This entry searches 15 crystals of space group Cm for one with a band gap of 0.48 eV, within 0.10 eV. Candidates are calculated one by one with TPSS in VASP. Relaxation of the structures was done earlier, with PBEsol.

Known mean atomic mass for each candidate:

| candidate | mean atomic mass (u) |
|---|---|
| GaCuTeSe | 85 |
| Ge2Bi2Te3Se2 | 123 |
| BaSrTi2O6 | 42 |
| NbVO5 | 32 |
| Ti3GeO8 | 29 |
| GeSnTe2 | 112 |
| Si2Ge2Sn | 64 |
| Mg2ZnHgTe2S2 | 79 |
| ZrTi2Pb3O9 | 64 |
| Ge2TeS | 76 |
| ScAl4InN6 | 29 |
| GaBPN | 31 |
| TaNb3As2P2 | 84 |
| W2MoSi4Ge2 | 80 |
| GaAlAs2 | 62 |

For crystals of space group Cm, earlier results indicate that the band gap is mostly smaller where the mean atomic mass is higher. The search uses this to decide which candidate to try.

The first candidate is BaSrTi2O6. Its band gap is 2.03 eV.

Above the target. A higher mean atomic mass is needed, so GaCuTeSe comes next, with 85 u. Its result is 0.00 eV.

The last two results, joined by a straight line, point to a mean atomic mass of about 75 u. Ge2TeS, at 76 u, is the closest left. It gives 0.48 eV.

That matches 0.48 eV. Search done after three runs.